For Si5Sn3 (P-43m), which share of Sn replaced by C brings the mean nearest-neighbour distance to 2.09 Å, within 0.02 Å? We calculate it with PBEsol, using GPAW. Only 0, 33.3, 66.7 and 100 % are possible settings for a run here.

Starting from 100 %, we obtain 1.99 Å. The first run used a setting at the end of the range. Its result was too low. Only settings on one side remain. The next run uses 33.3 %. It gives 2.19 Å. Fit a straight line to the last two results and the target lands at roughly 67 %. At 66.7 %, the nearest setting, we get 2.09 Å. This is close enough to 2.09 Å, within the tolerance. The search ends after three runs.